Finding a crystal with a chosen c-axis lattice thermal conductivity at 300 K among crystals of space group P6_3/mmc

The search looks among 11 crystals of space group P6_3/mmc for one with a c-axis lattice thermal conductivity at 300 K of 1723.0 W/(m K), to within 5.0 W/(m K). Candidates are calculated one after the other with PBEsol in VASP. For each candidate, the transverse speed of sound is already known from earlier calculations:

| candidate | transverse speed of sound (km/s) |
|---|---|
| LiNbO2 | 4.35 |
| Sn | 1.98 |
| NaNbS2 | 3.52 |
| ScN | 4.36 |
| InCuO2 | 2.39 |
| KZnAs | 2.55 |
| C | 12.27 |
| GaInO3 | 3.38 |
| GaCuO2 | 3.15 |
| NaNbSe2 | 2.74 |
| MoN2 | 5.46 |

For crystals of space group P6_3/mmc, earlier results suggest that the c-axis lattice thermal conductivity at 300 K is mostly higher where the transverse speed of sound is higher. The choice of candidates follows this trend.

The calculation for GaCuO2, the first candidate, gives 39.3 W/(m K).

Too low, so C is tried next, with a higher transverse speed of sound of 12.27 km/s. Its result is 1720.9 W/(m K).

With this result the target is met, and the search among the crystals is complete.